This search uses SCAN in VASP to find out at which biaxial strain in the (001) plane the band gap of GeO2 (rutile) comes to 2.494 eV, within 0.020 eV. The available settings are limited to -3.6, -2.4, -1.2 and 0 %.

The first run, at 0 %, gives 2.179 eV.

Run one used an extreme setting, and its value was too low. That leaves settings on one side only, and −1.2 % comes next, giving 2.323 eV.

Drawing a straight line through the last two results puts the target near −2.6 %. We run the nearest available setting, −2.4 %, and get 2.485 eV.

Close enough to 2.494 eV, so no further runs are needed.